To determine the share of Zn replaced by Mg at which Zn5CdSe6 (P3m1) attains a volume per atom of 23.05 Å³, within 0.20 Å³, a series of LDA calculations was carried out in VASP. Calculations are available only at 0, 20, 60, 80 and 100 %, so the search is confined to these settings.

The first calculation, at 0 %, gives 22.58 Å³.
With the first run placed at one end of the range of settings and its result too low, the remaining candidates all lay on one side, and the following run, at 60 %, gave 24.47 Å³.
From the last two runs, a linear estimate puts the target at roughly 15 %. The closest setting that can be used is 20 %, where the value is 23.18 Å³.
That result falls within the tolerance, which brought the search to an end.